The question is at which pressure the lattice parameter a of CdSiSbN (P3m1) reaches 3.7844 Å, within 0.0010 Å, and PET-OMAD-S+D3(BJ) calculations in UPET 0.3.1 are used to find it. Runs are only possible at 0, 0.5, 1 and 1.5 GPa, so the answer has to come from one of those settings.

A first calculation at 0 GPa comes out at 3.8018 Å.
Because pressure usually shortens the lattice parameters, a result that is too high points toward 0.5 GPa. Running that setting gives 3.7933 Å.
Drawing a straight line through the two most recent points puts the target near 1.02 GPa, so the next run is at 1 GPa, the closest setting available, and it yields 3.7850 Å.
That falls within the tolerance, so no further runs are needed.